The question here is the biaxial strain in the (001) plane at which GeC7 (P-43m) attains a volume per atom of 7.276 Å³, within 0.010 Å³, and it is answered by calculations with PBE in VASP. Runs could be performed at -1, -0.5, 0, +0.5 and +1 % and at no other settings.

To begin with, a run at 0 % gives 7.218 Å³. The value so far was too low. Since stretching a crystal usually gives it more volume, the next run moved to +0.5 %, which gave 7.276 Å³. That result is within the tolerance, and no further runs were needed.